For Si (diamond), I want to know at which biaxial strain in the plane normal to [001] the shortest interatomic distance equals 2.37 Å to within 0.01 Å. I run the unnamed code with PBEsol at a series of settings to find out. My runs are restricted to -2.5, -1.5, 0 and +1.5 %.

I started at −2.5 %, which gives 2.33 Å. The value so far was too low. Since stretching a crystal usually moves its atoms apart, I moved to 0 %, on the side this points to, and obtained 2.35 Å. Fitting a line to the last two runs puts the target at about +2.5 %, so I went to +1.5 % as the nearest setting. It gives 2.37 Å. Since this is within the tolerance, no further runs were needed.